Screening of crystals of three elements by elastic constant C33

This search looked among 11 crystals of three elements for one with an elastic constant C33 of 333.4 GPa, within 10.0 GPa, calculating one candidate after another with PET-MAD-S 1.6 in UPET. Values of the mean nearest-neighbour distance from earlier calculations are given below for all candidates.

| candidate | structure | mean nearest-neighbour distance (Å) |
|---|---|---|
| Ta3NbRu4 | I4/mmm | 2.7148 |
| Ti3WN4 | P-3m1 | 2.1450 |
| ZnSiBi2 | R3m | 2.6875 |
| K6ZnTe4 | P6_3mc | 3.1407 |
| Ge5SnN8 | I-4 | 1.8519 |
| TaNb6C7 | R-3m | 2.2426 |
| AlMoN | P4/nmm | 2.3021 |
| Pd8PI | P-4 | 2.3849 |
| MgZnSe2 | R3m | 2.4857 |
| In4P3N | R3m | 2.4018 |
| Zr2Nb3N5 | R-3m | 2.2336 |

Previous results for crystals of three elements indicated that the elastic constant C33 mostly fell as the mean nearest-neighbour distance rose, those with a larger mean nearest-neighbour distance having a lower elastic constant C33. The search followed this.

The calculation for ZnSiBi2, taken first, gave 70.5 GPa. This was too low, so a crystal with a smaller mean nearest-neighbour distance came next: Ti3WN4, whose mean nearest-neighbour distance was 2.1450 Å. It gave 571.3 GPa. From the last two results, a linear estimate placed the target near a mean nearest-neighbour distance of 2.4027 Å. The candidate closest to this, In4P3N with 2.4018 Å, gave 150.9 GPa. A straight line through the last two results put the target at a mean nearest-neighbour distance of about 2.2903 Å. Of the candidates left, AlMoN came nearest, at 2.3021 Å, and gave 296.2 GPa. A linear estimate from the last two results pointed to a mean nearest-neighbour distance of about 2.2766 Å. The nearest remaining candidate was TaNb6C7 (2.2426 Å), which gave 327.5 GPa. The crystal sought had been found, after five runs.